## Screening crystals of space group Cm that contain selenium for a given formation energy

We have 10 crystals of space group Cm that contain selenium and want one with a formation energy of -0.23 eV/atom, give or take 0.04 eV/atom. The formation energy is calculated with PBEsol, using GPAW, for one crystal at a time. The mean atomic mass of all candidates is known beforehand and is given in the table.

```
candidate	mean atomic mass (u)
Ag2HgSiTe2SeO	99
Zn3Cd3SeS5	64
Sr2Sn2Te3Se3	103
Mg4Se3S	46
MgTiSe3	62
Cd2SeS	84
InSbTe2Se	114
Zn4SeS3	55
Ti2FeTe3Se	88
Na3Y3Se5S	64
```

Earlier results for crystals of space group Cm that contain selenium suggest a trend: a higher mean atomic mass usually comes with a higher formation energy. The choice of candidates follows this trend. Our first calculation is for Zn4SeS3, with a result of -0.78 eV/atom. We fell short, so next comes Cd2SeS, whose mean atomic mass of 84 u is higher. Its result is -0.60 eV/atom. Too low. We therefore choose Sr2Sn2Te3Se3, with a higher mean atomic mass of 103 u, and obtain -0.78 eV/atom. The result for Sr2Sn2Te3Se3 moved away from the target, against the rule of thumb. So mean atomic mass is not all that counts, and we carry on with the search. Since we are below the target, we move to a higher mean atomic mass. The candidate is InSbTe2Se (114 u), and it gives -0.22 eV/atom. This crystal is the one we were looking for, since its result lies within the tolerance of the target.